The question is which of 8 crystals of four elements has a longitudinal speed of sound of 4.73 km/s, within 0.09 km/s. The longitudinal speed of sound is calculated for one candidate at a time with PBEsol in the unnamed code.

The following table shows the volume per atom of the candidates, as obtained in earlier calculations.

```
candidate     structure  volume per atom (Å³)
Li3Co4Ni2Ge3       Imm2                 10.64
TaMoAsC            P3m1                 13.33
TlCu2BSe4           I-4                 20.59
Ta2VWC2            P3m1                 12.56
K3NaSe2O8         P-3m1                 15.90
ZnPdRuPb           P4mm                 16.04
YSc2InO6             R3                 12.48
Na3Y3Se5S            Cm                 24.45
```

Among crystals of four elements, the volume per atom and the longitudinal speed of sound have mostly moved in opposite directions in earlier results: where the volume per atom is larger, the longitudinal speed of sound is usually lower. The search uses this as a guide. The calculation for Li3Co4Ni2Ge3, the first candidate, gives 6.23 km/s. Above target. The next choice is ZnPdRuPb, with a larger volume per atom of 16.04 Å³, giving 4.09 km/s. A linear estimate from the last two results gives a volume per atom of about 14.43 Å³. The closest remaining candidate is TaMoAsC (13.33 Å³). Its result is 6.21 km/s. A straight line through the last two results puts the target at a volume per atom of about 15.22 Å³. Of those left, K3NaSe2O8 comes nearest (15.90 Å³). It gives 4.12 km/s. Summary after four runs: the search found no crystal. With 4.73 km/s as the target, the search rule and the results in hand place the wanted volume per atom between 13.33 Å³ and 15.90 Å³, and no remaining candidate has a value there. The closest result was 4.12 km/s, for K3NaSe2O8.